**Matching a target minimum direct gap within crystals of three elements**

I want to find which of 11 crystals of three elements has a minimum direct gap of 0.820 eV, within 0.100 eV. I calculate the minimum direct gap one candidate at a time with PBEsol+U in SIESTA 5.4.2. Before these calculations I relaxed the structures with r2SCAN.

I already have the mean atomic mass for all candidates, as follows.

| candidate | structure | mean atomic mass (u) |
|---|---|---|
| TiSiO4 | P2_1/c | 23.3 |
| La4PdO8 | Cmmm | 60.8 |
| HfTiO4 | P2_1/m | 48.4 |
| CdTiO3 | R3c | 41.7 |
| Zr2N2O | I4/mmm | 45.3 |
| NiSnO3 | R-3 | 45.1 |
| SrTiO3 | cubic perovskite | 36.7 |
| HfTiSe4 | P2_1/m | 90.4 |
| SiGeO4 | F-43m | 27.5 |
| GeSnO4 | F-43m | 42.6 |
| SrTiO3 | I4/mcm | 36.7 |

For crystals of three elements, earlier results suggest that the minimum direct gap is mostly smaller when the mean atomic mass is higher. I pick the next candidate with this in mind.

For SiGeO4, the first candidate, I get 4.391 eV. The result is too high. Next is HfTiSe4, whose mean atomic mass is higher at 90.4 u, and it gives 0.662 eV. To bring the value up I go to a lower mean atomic mass: La4PdO8 at 60.8 u gives 1.257 eV. I am closing this search without a match. From the results so far and the rule that guided the search, the crystal I am looking for should have a mean atomic mass between 60.8 u and 90.4 u, but none of the untried candidates falls in that range. The closest result was that of HfTiSe4, at 0.662 eV.